We search 14 crystals that contain titanium for a minimum direct gap of 2.1 eV, within 0.1 eV. One candidate is calculated at a time, with PBEsol in the unnamed code.

Earlier calculations provide the formation energy for all candidates, as listed here.

| candidate | formation energy (eV/atom) |
|---|---|
| Ca2HfTiO6 (P4/mmm) | −3.19 |
| ZrTiPb2O6 (I4mm) | −2.45 |
| Ba2HfTiO6 (Amm2) | −3.32 |
| TiWO5 (I4mm) | −2.43 |
| ZrTiCo2Sb2 (P-4m2) | −0.75 |
| SrHfTiPbO6 (Pmm2) | −2.89 |
| Sr2TiGeO6 (P-3m1) | −2.60 |
| BaTiO3 (R3m) | −3.23 |
| La2TiCdO6 (Fm-3m) | −2.72 |
| SrHfTiSnO6 (Pmm2) | −2.87 |
| HfTiO4 (I-4m2) | −3.30 |
| Ba2ZrTiO6 (Pmm2) | −3.29 |
| ZrTi2Pb3O9 (P4mm) | −2.42 |
| TiPb2O6 (C222) | −1.30 |

The choice follows a trend seen in earlier results for crystals that contain titanium. When the formation energy is higher, the minimum direct gap is mostly smaller. The first candidate is Ba2HfTiO6. Its minimum direct gap comes out as 3.1 eV. The result is above the target. Next is ZrTi2Pb3O9, whose formation energy is higher, at −2.42 eV/atom. It gives 2.1 eV. The search is complete. This is the crystal it was looking for.